### Search over biaxial strain in the (001) plane for a chosen volume per atom of ZrHf3O8 (P-42m)

Target: a volume per atom of 10.864 Å³ for ZrHf3O8 (P-42m), within 0.010 Å³. Setting varied: biaxial strain in the (001) plane. Each run is calculated with PBEsol in Quantum ESPRESSO 7.5. The workflow accepts -0.5, 0, +0.5 and +1 % as settings and no others.

A first calculation at 0 % gives 10.944 Å³. -0.5 % is chosen next because the value is too high and stretching a crystal usually gives it more volume. The calculation returns 10.862 Å³.

The target of 10.864 Å³ is met within the tolerance after two runs. An interpolation between the runs puts the exact target of 10.864 Å³ near -0.488 %.